At which pressure does the density of SrZrAl2O6 (P4/mmm) equal 5.58 g/cm³, within 0.01 g/cm³? The question is answered by r2SCAN calculations in VASP. Results may be obtained at 0, 2, 4, 6 and 8 GPa, but not at intermediate or other settings.

At 0 GPa, the first run yields 5.45 g/cm³. At this stage the result was too low. It is known that pressure raises the density. Accordingly, the search moved to 2 GPa, where the calculated value was 5.50 g/cm³. Drawing a straight line through the two latest results gives about 5.2 GPa for the target. The run is made at 6 GPa, the nearest available setting, and yields 5.60 g/cm³. With the target bracketed by the runs at 2 GPa and 6 GPa, the next run is placed at 4 GPa, giving 5.55 g/cm³. The target value, 5.58 g/cm³, falls between the results for 4 GPa and 6 GPa, which are neighbouring settings. Neither result lies within the tolerance, and the search therefore found no suitable setting. The setting 6 GPa comes closest, with 5.60 g/cm³, and a linear estimate places the target near 5.2 GPa.